Which of 13 crystals of space group R3 has an effective electron mass of 0.29 mₑ, within 0.02 mₑ? We calculate the effective electron mass for one candidate at a time, using r2SCAN in GPAW.

Earlier calculations give the band gap of each candidate. The table below lists these values.

| candidate | band gap (eV) |
|---|---|
| CaCdSn2O6 | 2.517 |
| MgHfCdGeO6 | 3.692 |
| YAl3O6 | 5.917 |
| Ag3SBr | 0.950 |
| CsKHfH6O6 | 5.564 |
| Hf2ZnCdO6 | 4.010 |
| Si5Ge7 | 0.531 |
| BaSrScBiO6 | 2.678 |
| Ag6AsPS6 | 1.379 |
| Al3In3WO12 | 3.489 |
| ScIn5N6 | 0.893 |
| Sc2AlBiO6 | 3.153 |
| AlGa2InS6 | 1.458 |

We can make use of earlier results for crystals of space group R3. In those, the band gap and the effective electron mass mostly rise together, so a larger band gap points to a larger effective electron mass.

The first candidate is Hf2ZnCdO6, which gives 0.43 mₑ.

That is too high, so next we pick a crystal with a smaller band gap: BaSrScBiO6, at 2.678 eV. It gives 0.59 mₑ.

The result for BaSrScBiO6 moved away from the target, against the rule of thumb. So the band gap is not all that matters. The search goes on. We are above the target, so the next crystal should have a smaller band gap. ScIn5N6 fits, with 0.893 eV, and gives 0.13 mₑ.

The last two results define a straight line. It reaches the target at a band gap of roughly 1.514 eV, so we take AlGa2InS6, with 1.458 eV. The result is 0.13 mₑ.

The result falls short of the target. So we look for a larger band gap and take CaCdSn2O6, with 2.517 eV. Its result is 0.28 mₑ.

This crystal meets the target of 0.29 mₑ. The search took five runs.